This section describes a search for the volume per atom that brings the pressure of Pt (fcc) to 23.0 GPa, with a tolerance of 2.0 GPa. All runs use BLYP in VASP 6.6.1. Calculations can be performed only at 15.317, 16.641, 16.649, 17.315 and 18.647 Å³.

The search is started at 16.641 Å³, where 1.0 GPa is found.

Because a smaller volume means a higher pressure and the current value is too low, 15.317 Å³ is chosen for the next run. It yields 22.3 GPa. This is within the tolerance around the target of 23.0 GPa, and the search is ended after two runs.